# Finding the biaxial strain in the (0001) plane that gives CaBe2CS (P3m1) a chosen band gap

This section looks for the biaxial strain in the (0001) plane at which CaBe2CS (P3m1) has a band gap of 1.292 eV. A deviation of 0.008 eV is allowed. The calculations use PBE in VASP. We were limited to runs at 0, +1.2, +2.4 and +3.6 %.

At 0 %, the first run gives 1.229 eV.

The first result, taken at the outermost setting, was under the target. The search can only move one way from there, so +2.4 % followed, giving 1.343 eV.

I drew a straight line through the last two results. It meets the target at about +1.3 %. The nearest setting is +1.2 %, which gives 1.292 eV.

At +1.2 %, the value is 1.292 eV. This counts as a match for 1.292 eV. In total, three runs were made.